## Choosing biaxial strain in the (11-20) plane to set the volume per atom of HgZnTe2 (R3m)

I search for the biaxial strain in the (11-20) plane that brings the volume per atom of HgZnTe2 (R3m) to 34.38 Å³ ± 0.08 Å³, calculating with MACE-MPA-0 in MACE. Available settings: 0, +1.2, +2.4 and +3.6 %. Calculations at other settings are not possible.

At 0 %, the result is 33.31 Å³. My current result is too low, and stretching a crystal usually gives it more volume. I therefore chose +2.4 % and obtained 34.33 Å³. It matches the target of 34.38 Å³ within the tolerance. Search complete.